## Tuning the Young's modulus of GaSb (zinc blende) by share of Sb replaced by As

We searched for the share of Sb replaced by As that brought the Young's modulus of GaSb (zinc blende) to 71.85 GPa, to within 1.00 GPa, using PET-MAD-S 1.6 calculations in UPET 0.3.1. Only a fixed set of settings was available for the simulations: 0, 25, 50, 75 and 100 %.

At 75 %, the starting point, the result was 94.00 GPa. That was too high, and a single run could not show which way to go, so a second run followed at 100 %. It gave 100.16 GPa. That step went the wrong way, so the next run was at 50 %, on the other side. It gave 86.83 GPa.

That step went the right way but not far enough, so the next run was at 25 %, further on. It gave 79.42 GPa. The result moved toward the target without reaching it, so the search continued to 0 %, which gave 71.96 GPa. That was close enough to 71.85 GPa, and the search ended after five runs.